### Searching crystals that contain boron for a target formation energy

The goal is to find, among 11 crystals that contain boron, one with a formation energy of -0.33 eV/atom ± 0.04 eV/atom. Each candidate is calculated with SCAN in VASP 6.6.1.

The table lists the volume per atom of each candidate, taken from earlier calculations.

| candidate | structure | volume per atom (Å³) |
|---|---|---|
| In3BN4 | P3m1 | 13.25 |
| ScBN2 | R3m | 10.02 |
| B5As2P3 | R3m | 12.39 |
| ScPt3B | Pm-3m | 14.70 |
| B5SbAs4 | R3m | 14.54 |
| InBN2 | R3m | 10.53 |
| GaBN2 | R3m | 8.60 |
| AlBN2 | R3m | 8.17 |
| AlBPN | P3m1 | 11.39 |
| B2SbAs | P-4m2 | 15.83 |
| GaBPN | P3m1 | 11.75 |

In earlier results for crystals that contain boron, the formation energy is mostly higher where the volume per atom is larger. The search relies on this within these crystals.

The search begins with ScBN2, whose formation energy is -0.83 eV/atom.

The result is below the target. We move to a larger volume per atom and try B5As2P3 (12.39 Å³), which gives -0.32 eV/atom.

The search therefore ends here, with this crystal as the one sought.